To find the biaxial strain in the (11-20) plane at which Ag5Pb2O6 (P-31m) has a density of 8.501 g/cm³ within 0.005 g/cm³, runs at several settings are calculated with PBE in VASP. Calculations are available only at -1.5, -1, -0.5 and 0 %.

At 0 %, the first calculation gives 8.440 g/cm³. So far the value is too low. It is known that stretching a crystal usually lowers its density, and this points to −0.5 % as the next setting. The calculation there gives 8.472 g/cm³. By a linear estimate from the last two runs, the target lies at about −0.95 %. The closest setting that can be used is −1 %, and it gives 8.503 g/cm³. This meets the target of 8.501 g/cm³ within the tolerance, which ends the search.